**Tuning the density of CoPd (Pmmn) by biaxial strain in the (010) plane**

For CoPd (Pmmn), we seek the biaxial strain in the (010) plane giving a density of 10.75 g/cm³, with a tolerance of 0.01 g/cm³, from PBEsol calculations carried out in VASP 6.6.1. Calculations are available only at -0.75, 0, +0.75 and +1.5 %.

We begin at 0 %, which gives 10.83 g/cm³. It is known that stretching a crystal usually lowers its density. As the result was too high, the search moved to +0.75 % and obtained 10.79 g/cm³.

Drawing a straight line through the last two results gives about +1.50 % for the target. At +1.5 %, the nearest setting available, the result is 10.75 g/cm³. The result meets the target of 10.75 g/cm³ within the tolerance, ending the search after three runs.